The question was which of 12 crystals of three elements came to a shear modulus of 23.9 GPa, within 3.0 GPa. Candidates were calculated one after the other with PBE in VASP 6.6.1. For each candidate the mean nearest-neighbour distance had been calculated before. The table gives these values.

```
candidate  structure  mean nearest-neighbour distance (Å)
Li2PtSb        F-43m                               2.7520
Ga6PN5          P31m                               2.0061
Pd2SiGe       P4/mmm                               2.6501
Al3Ni2Rh       P-3m1                               2.5296
CsLiS       P6_3/mmc                               2.8648
Ca2HN          P-3m1                               2.4770
TiWN            P31m                               2.0815
CsRbBr2         R-3m                               3.5729
Ag4SeS          Amm2                               2.4823
Mg3Te2Se        P3m1                               2.7023
MgZnSe2          R3m                               2.5117
ZnHg2Te3          C2                               2.7115
```

Earlier results for crystals of three elements showed that those with a larger mean nearest-neighbour distance mostly had a lower shear modulus. This guided the choice of candidates.

Started with TiWN, which gave 152.3 GPa. Above target, so the search went to CsRbBr2, whose mean nearest-neighbour distance of 3.5729 Å is larger. Result: 5.7 GPa. Since the value was too low, the next candidate needed a smaller mean nearest-neighbour distance. CsLiS, at 2.8648 Å, was run and gave 16.0 GPa. A straight line through the last two results put the target at a mean nearest-neighbour distance of about 2.3217 Å. Of those left, Ca2HN came nearest (2.4770 Å) and gave 23.3 GPa. Its result lay within the tolerance, so this was the crystal looked for. The search ended after four runs.